Among 11 crystals of space group P6_3/mmc, we search for one with a density of 3.40 g/cm³, within 0.30 g/cm³. Candidates are calculated one at a time with PET-OMAD-S+D3(BJ) in UPET 0.3.1.

Known values of the mean atomic mass for the candidates:

```
candidate  mean atomic mass (u)
Ba3ReH7                   55.02
WO2                       71.95
WSe2                     113.93
AlInO3                    37.96
GeC                       42.32
C                         12.01
LiO                       11.47
GaCuO2                    41.32
Ti4AlN3                   32.56
MoO2                      42.65
WS2                       82.65
```

The choice is guided by earlier results for crystals of space group P6_3/mmc: where the mean atomic mass is higher, the density is mostly higher as well.

GaCuO2 comes first and gives 6.42 g/cm³. This is too high, so a crystal with a lower mean atomic mass is next: LiO, at 11.47 u. It gives 2.49 g/cm³. A linear estimate from the last two results gives a mean atomic mass of about 18.38 u. The closest remaining candidate, C at 12.01 u, yields 3.57 g/cm³. With the target of 3.40 g/cm³ met within tolerance, this crystal ends the search. In total, three runs were made.